We sought to identify which of 15 films that contain tellurium has an electron affinity of 3.796 eV, to within 0.080 eV, by calculating the electron affinity of one candidate at a time with revTPSS in VASP 6.6.1. The crystal structures used in these calculations had previously been relaxed with PBEsol. For reference, the previously calculated band gap of each candidate is given in the table.

```json
[
  {"candidate": "GeSn2Te2Se(11-20)", "crystal structure": "P3m1", "film": "4.3 Å", "band gap (eV)": 0.909},
  {"candidate": "CdHgTeSe(11-20)", "crystal structure": "R3m", "film": "8.9 Å", "band gap (eV)": 1.161},
  {"candidate": "BaTe(110)", "crystal structure": "–", "film": "10 Å, Ba at the surface", "band gap (eV)": 1.587},
  {"candidate": "BaCdTe2(110)", "crystal structure": "–", "film": "10 Å, Cd at the surface", "band gap (eV)": 0.484},
  {"candidate": "HgTe(110)", "crystal structure": "–", "film": "12 Å, Te at the surface", "band gap (eV)": 0.518},
  {"candidate": "Hg5Te3Se2(110)", "crystal structure": "–", "film": "12 Å, Se at the surface", "band gap (eV)": 0.327},
  {"candidate": "Sn2TeSe(11-20)", "crystal structure": "R-3m", "film": "8.7 Å", "band gap (eV)": 0.577},
  {"candidate": "Zn2TeSe(110)", "crystal structure": "–", "film": "8 Å, Te at the surface", "band gap (eV)": 1.890},
  {"candidate": "Pb2TeSe(11-20)", "crystal structure": "R-3m", "film": "8.9 Å", "band gap (eV)": 1.021},
  {"candidate": "Cd3Te2Se(10-10)", "crystal structure": "–", "film": "12 Å, Se at the surface", "band gap (eV)": 1.393},
  {"candidate": "Ge5Te2Se2S(010)", "crystal structure": "Cm", "film": "4.0 Å", "band gap (eV)": 0.959},
  {"candidate": "Sc2GeTe2Se2(100)", "crystal structure": "Imm2", "film": "8.4 Å", "band gap (eV)": 0.417},
  {"candidate": "MgHgTeSe(11-20)", "crystal structure": "P3m1", "film": "8.9 Å", "band gap (eV)": 1.464},
  {"candidate": "Ge2TeS(11-20)", "crystal structure": "R3m", "film": "6.0 Å", "band gap (eV)": 0.515},
  {"candidate": "BaSrTe2(110)", "crystal structure": "–", "film": "10 Å, Sr at the surface", "band gap (eV)": 1.687}
]
```

In previous work on films that contain tellurium, crystals with a larger band gap were found for the most part to have a smaller electron affinity. This observation informed the order in which candidates were examined.

The first candidate, Sn2TeSe(11-20), gave an electron affinity of 3.950 eV.

Since the value was too high, GeSn2Te2Se(11-20) was calculated next, its band gap of 0.909 eV being larger. The result was 3.770 eV.

This crystal thus satisfies the target of 3.796 eV and concludes the search.